## Search over the strain along [1-100] under uniaxial stress for a target density of WMoSe2S2 (P-3m1)

The question was at which strain along [1-100] under uniaxial stress WMoSe2S2 (P-3m1) would have a density of 7.174 g/cm³, to within 0.005 g/cm³. Calculations with PET-MAD-S 1.6+D3(BJ) in UPET were used to answer it. For this question, the available settings were -1, -0.5, 0, +0.5 and +1 %, and each run used one of these values.

The first run, at -1 %, gave 7.266 g/cm³. At this point the value was too high. From physics, stretching a crystal usually lowers its density. Following this, -0.5 % was run next and gave 7.243 g/cm³. A straight line through the last two runs reached the target at about +1.00 %. The nearest available setting was +1 %, which gave 7.171 g/cm³. Since this lay within the tolerance, no further runs were needed, and three runs had been made in total.